Exercise: choosing from crystals of space group C2/m that contain selenium by maximum zone-centre phonon frequency without LO shift

The exercise asked which of 11 crystals of space group C2/m that contain selenium had a maximum zone-centre phonon frequency without LO shift of 146.2 cm⁻¹, within 8.0 cm⁻¹. The maximum zone-centre phonon frequency without LO shift was calculated with r2SCAN in the unnamed code, one candidate at a time. Before any runs were made, the mean atomic mass of every candidate was available, and the table listed it.

```
candidate  mean atomic mass (u)
AlWSe4                     87.8
Mg5SeS4                    32.9
Ca5SeS4                    40.8
Sc2Se3                     65.4
Ba5SeS4                    89.4
BaW2Se6                   108.8
In2Se3                     93.3
Y2Si2Se7                   71.5
SnPb3Se4                  132.0
Sn5PbSe6                  106.2
Pb5SeS4                   124.3
```

The choice was guided by earlier results for crystals of space group C2/m that contain selenium: among them, a higher mean atomic mass mostly came with a lower maximum zone-centre phonon frequency without LO shift.

We began with Ba5SeS4 and obtained 214.1 cm⁻¹. Since the last result was too high, a candidate with a higher mean atomic mass was taken. For BaW2Se6 (108.8 u), 284.2 cm⁻¹ was obtained. The result for BaW2Se6 moved away from the target, against the rule of thumb, so mean atomic mass was not all that counted. The search went on. Being too high, the result led to the choice of SnPb3Se4, a crystal with a higher mean atomic mass of 132.0 u, which yielded 143.7 cm⁻¹. This crystal met the target within the tolerance, and the search ended after three runs.